For SiO2 (rutile), the task is to find the strain along [110] under uniaxial stress at which the minimum direct gap equals 5.43 eV to within 0.01 eV. The runs below are PBEsol calculations done in FLEUR. The runs can only be made at the following settings: -3.6, -2.4, -1.2 and 0 %.

At -3.6 %, the first run gives a value of 5.55 eV. The first run used a setting at one end of the range, and its value came out too high. Only settings on one side remain, so the next run uses -2.4 %. It gives 5.51 eV. The last two runs define a straight line, which crosses the target at about 0.0 %. At 0 %, the nearest available setting, the result is 5.32 eV. From the last two runs, a linear estimate gives about -1.4 %. The run at -1.2 %, the nearest setting available, yields 5.43 eV. Since this is close enough to 5.43 eV, the search is complete.